## A target density among crystals that contain yttrium

Out of 14 crystals that contain yttrium, one with a density of 6.5 g/cm³ is sought, within 0.1 g/cm³. Each candidate is calculated in turn with LDA in CP2K.

The mean atomic mass of every candidate is known beforehand:

| candidate | structure | mean atomic mass (u) |
|---|---|---|
| YAlN2 | C2/m | 35.98 |
| YScN2 | P-4m2 | 40.47 |
| YPO4 | I4_1/amd | 30.65 |
| YB6 | Pm-3m | 21.97 |
| LaYGeI2 | P2/m | 110.85 |
| Y2VPO8 | I-4m2 | 32.31 |
| YSc2GaN4 | I4/mmm | 38.07 |
| YScIn2N4 | P1 | 52.44 |
| YGaO3 | R-3c | 41.33 |
| YTe | rock salt | 108.25 |
| YCd2Si2 | P-3m1 | 73.98 |
| Y2Sc3AlN6 | C2/m | 35.31 |
| YGaGe2Te5 | R3m | 104.65 |
| YGa6 | Pm-3m | 72.46 |

Among crystals that contain yttrium, a higher mean atomic mass mostly goes with a higher density, according to earlier results. The search uses this as a guide.

First comes Y2VPO8, with a density of 4.4 g/cm³.

That is too low, so the next candidate has a higher mean atomic mass: YTe, with 108.25 u. It gives 6.6 g/cm³.

This crystal meets the target, which ends the search after two runs.